The aim is to find the share of Se replaced by S at which TlSe (I4/mcm) has a lattice parameter a of 8.148 Å, within 0.010 Å. The lattice parameter a is calculated with r2SCAN in VASP 6.6.1. The available settings are limited to 0, 25, 50, 75 and 100 %.

We start at 25 %, which gives 8.087 Å.

The result is too low. With only one point the direction is unknown, so the next run is at 75 %, giving 7.951 Å.

A straight line through the last two runs reaches the target at about 3 %. The nearest available setting is 0 %, which gives 8.146 Å.

With this result inside the tolerance, the search is complete after three runs.